Determination of the thickness of a film with (10-10) faces at which InSb (wurtzite) attains a target band gap

The aim was to find the thickness of a film with (10-10) faces at which the band gap of InSb (wurtzite) reached 0.38 eV within 0.04 eV. This was determined from PBEsol calculations in GPAW. The grid of settings comprised 4, 8, 12 and 15.9 Å only.

The search began at 12 Å, where the value was 0.57 eV. Since the value was above the target and one run gave no indication of direction, a second calculation was performed at 4 Å, yielding 1.13 eV.

The direction was therefore reversed, and the run at 15.9 Å gave 0.39 eV. This agreed with the target of 0.38 eV within the tolerance, and no more runs were needed after three runs.